The aim is to find the isotropic strain at which WC (P-6m2) has a shortest interatomic distance of 2.265 Å, to within 0.004 Å. Calculations use PBE in the unnamed plane-wave code. Runs are possible only at -3.88, -3.67, -0.89, -0.59, 0, +1.33, +1.75, +2.09, +2.58 and +5.47 %, so the answer is limited to these settings.

Starting from 0 %, the calculation returns 2.207 Å.

So far the result is too low. It is known that stretching the lattice lengthens the bonds. This points to +2.58 % as the next setting, which yields 2.264 Å. That meets the target of 2.265 Å within the tolerance. The search ends after two runs.